The Debye temperature of 9 crystals of space group R-3m is calculated one by one with PET-OMat-S (UPET) until one reaches 190.6 K within 10.0 K. From earlier calculations, volume per atom is already available for each candidate:

```
candidate  volume per atom (Å³)
AlNi                     12.556
In2SbP                   25.138
VMoN2                     9.482
AlPt                     15.204
Na3Ag3As2                23.910
ZnSnSe2                  23.467
LaCo2Si                  17.437
CoCu4                    11.593
NbMn                     14.960
```

The choice of candidates relies on earlier results for crystals of space group R-3m, in which a larger volume per atom has mostly come with a lower Debye temperature.

First candidate: AlPt. Debye temperature: 234.1 K. Too high, so the search moves to a larger volume per atom. LaCo2Si, with 17.437 Å³, gives 279.7 K. LaCo2Si moved the result away from the target, against the rule of thumb. Volume per atom does not decide alone. Search continues. As the value was too high, I moved to ZnSnSe2, whose volume per atom of 23.467 Å³ is larger. It gave 191.0 K. This is the crystal sought. Search closed.